**Selection of a crystal with a given surface energy from films that contain tungsten**

Among 14 films that contain tungsten, a crystal with a surface energy of 2.55 J/m² (tolerance 0.07 J/m²) is sought. Candidates are calculated one after the other with LDA using VASP.

For each candidate, the mean nearest-neighbour distance from earlier calculations is given in the table below.

```
candidate	crystal structure	film	mean nearest-neighbour distance (Å)
WMoN2(100)	Pnnm	7.3 Å	2.0898
W3Mo2(100)	C2/m	19.2 Å	2.6419
W3Mo(010)	Cmmm	4.4 Å	2.5738
TiTaW2(010)	Cmm2	4.5 Å	2.6037
WN(11-20)	WC type	4.3 Å	2.0839
TiWO4(100)	I-4m2	3.9 Å	1.8478
NbW(010)	Cmmm	6.7 Å	2.7198
AlCoW(0001)	P3_112	8.5 Å	2.4732
W2MoSi6(001)	C222	13.1 Å	2.4938
WP(100)	Pnma	8.5 Å	2.4251
NbWMo(010)	Fmm2	9.0 Å	2.6863
WSi2(110)	I4/mmm	9.0 Å	2.5136
TaWMo(100)	Fmm2	7.9 Å	2.5943
WMo4(110)	I4/m	9.9 Å	2.6105
```

In earlier results for films that contain tungsten, the mean nearest-neighbour distance and the surface energy mostly rise together: a larger mean nearest-neighbour distance is accompanied by a higher surface energy. The choice of candidates follows this trend.

The search is begun with TiWO4(100), for which 1.18 J/m² is obtained. As the value lies below the target, WP(100) is selected, having a larger mean nearest-neighbour distance of 2.4251 Å. It gives 2.63 J/m². The value exceeds the target. Next, WMoN2(100) is chosen for its smaller mean nearest-neighbour distance (2.0898 Å), and 2.51 J/m² is obtained. The target, 2.55 J/m², is met by this crystal, which is therefore the one sought.